At what thickness of a film with (110) faces does the work function of Ti2Zn (I4/mmm) reach 4.135 eV, within 0.005 eV? Calculations with PBE in Quantum ESPRESSO answer this. The choice of setting is limited to 4.3, 6.4, 8.5 and 10.6 Å.

Starting at 6.4 Å gives a value of 4.182 eV. The result is too high. With only one point, the direction is unknown. A second run at 4.3 Å gives 4.134 eV. The result meets the target within the tolerance. No further runs are needed.